Here we search 17 crystals that contain magnesium for an elastic constant C12 of 92.70 GPa, allowing 6.00 GPa either way. Every calculation is a SevenNet-0 run in SevenNet 0.13.0, made for one candidate before moving on.

The table below gives the formation energy of each candidate, taken from earlier calculations.

```
candidate           formation energy (eV/atom)
MgRuBiP (R3m)                          -0.1475
MgZnCd2O4 (P4/mmm)                     -1.4334
Mg2CdCu (Heusler)                      -0.0519
Mg4Ta2Se9 (P-3c1)                      -0.9089
Mg6HgO7 (I4/mmm)                       -2.2787
MgCuO2 (R-3m)                          -1.5153
MgAl2N2F2 (F-43m)                      -1.7324
Mg2Hg3SeS4 (R3m)                       -0.6048
MgAu (CsCl type)                       -0.6194
Mg2SiSnO6 (R3)                         -2.3828
Mg3CdN (Pm-3m)                         -0.3235
MgPbSeS (P-6m2)                        -0.8421
MgCd3Te2Se2 (P3m1)                     -0.6894
MgZnNF (P-6m2)                         -1.2343
MgBi2O6 (P-42_1m)                      -1.1950
MgGaCd (I-4m2)                          0.0706
MgScGaO4 (R3m)                         -2.7294
```

Among crystals that contain magnesium, a higher formation energy has mostly gone with a lower elastic constant C12 in earlier results, and this guides which candidate to try.

For the first candidate, MgPbSeS, we obtain an elastic constant C12 of 50.08 GPa.

Since the value is too low, we choose MgCuO2, with a lower formation energy of -1.5153 eV/atom, and obtain 218.61 GPa.

From a linear estimate, a formation energy of about -1.0123 eV/atom should hit the target. Of the remaining crystals, Mg4Ta2Se9 is closest at -0.9089 eV/atom, and its result is 37.85 GPa.

A linear estimate from the last two results points to a formation energy of roughly -1.0929 eV/atom. Among those not yet tried, MgBi2O6 lies nearest with -1.1950 eV/atom, and we obtain 93.71 GPa.

This is the crystal we were looking for, so the search ends here.